Which pressure gives ZrSe2 (CdI2 type) the density we want?

The task is to find the pressure at which ZrSe2 (CdI2 type) has a density of 5.845 g/cm³, within 0.030 g/cm³. I use MACE-MPA-0+D3(BJ) in MACE 0.3.16 for the calculations. I can only run the calculations at 0, 1.5, 3 and 4.5 GPa, so the answer must be picked from these settings.

The first calculation is at 3 GPa. It gives 6.019 g/cm³.

With the value too high, I look at what we know: pressure raises the density. This points me to 1.5 GPa, and that run gives 5.854 g/cm³. The result lies within the tolerance, so I am done after two runs.